There are 12 candidates, all crystals of space group P3m1. The goal is a volume per atom of 20.973 Å³, with a tolerance of 0.700 Å³. Calculations use revPBE+D3(BJ) in VASP, one crystal at a time.

The table below gives the known mean atomic mass of each candidate.

| candidate | mean atomic mass (u) |
|---|---|
| SiGe3 | 61.5 |
| Al2Ga3InN6 | 38.5 |
| BaAlSiH | 48.4 |
| CaZn5O6 | 38.6 |
| Bi2TeSe | 156.1 |
| CaGaGeH | 45.9 |
| Al2Ga3InSb6 | 92.4 |
| MgZn5O6 | 37.3 |
| Si3GeO8 | 23.7 |
| Al2Ga3InAs6 | 69.0 |
| Al2Ga3InP6 | 47.0 |
| Ge3Pb | 106.3 |

Earlier results for crystals of space group P3m1 show a trend. Those with a higher mean atomic mass mostly have a larger volume per atom. This guides the choice.

Candidate one is Bi2TeSe. Result: 30.527 Å³.

Too high. Ge3Pb, with a lower mean atomic mass of 106.3 u, comes next. It yields 27.645 Å³.

The result exceeds the target. So the search moves to a lower mean atomic mass, picking Al2Ga3InAs6 (69.0 u). The result is 23.429 Å³.

A straight line through the last two results puts the target at a mean atomic mass of about 47.3 u. Of the remaining candidates, Al2Ga3InP6 comes nearest, at 47.0 u. It gives 20.721 Å³.

This crystal meets the target of 20.973 Å³. The search stops.